**Adjusting biaxial strain in the (0001) plane to reach a chosen density for Al3Co4Si (R3)**

This search looks for the biaxial strain in the (0001) plane giving Al3Co4Si (R3) a density of 6.09 g/cm³, with a tolerance of 0.01 g/cm³. Each run is a PBE calculation in GPAW. Worth bearing in mind that runs are limited to -0.8, 0, +0.8 and +1.6 %.

The first run, at 0 %, gives 6.02 g/cm³.

Because stretching a crystal usually lowers its density, and the current value is too low, −0.8 % is the setting to try next. It gives 6.09 g/cm³. Inside the tolerance, so no further runs are needed. Two runs in all.